Worked solution: matching the ionisation energy of GaInAs2 (R3m) by choice of thickness of a film with (11-20) faces

Here I determine the thickness of a film with (11-20) faces at which GaInAs2 (R3m) reaches an ionisation energy of 4.88 eV, within 0.01 eV, by calculation with PBE in the unnamed code. For the calculations, I am limited to 4.2, 6.3, 8.4 and 10.6 Å.

The first run, at 8.4 Å, gives 4.94 eV.

The value is above the target. To learn which direction lowers it, I run a second point at 6.3 Å and get 4.97 eV.

This took the result further from the target. I go to 10.6 Å on the other side and obtain 4.89 eV.

The result lies within the tolerance, and I end the search.